Problem: find the biaxial strain in the (001) plane for which the calculated band gap of Si5SnC6 (Pm) lies within 0.02 eV of 1.91 eV. Method: GLLB-SC, in GPAW 26.7.0. A relaxation with PBEsol preceded these calculations and provided the crystal structures. Only the following settings are available for runs: -1.5, -0.75, 0, +0.75 and +1.5 %.

A first calculation at 0 % yields 1.87 eV.

We are below the target and do not yet know in which direction the value rises, so a second run is made at -1.5 %. It yields 1.70 eV.

Wrong direction. A run at +1.5 %, on the other side, yields 2.03 eV.

A straight line through the last two runs reaches the target at about +0.41 %. The nearest available setting is +0.75 %, which gives 1.96 eV.

No setting meets the target of 1.91 eV. Its value lies between the results for the neighbouring settings 0 % and +0.75 %, but both miss the tolerance. The nearer one is 0 %, which gives 1.87 eV. Interpolating linearly between them, the target would be reached at about +0.33 %.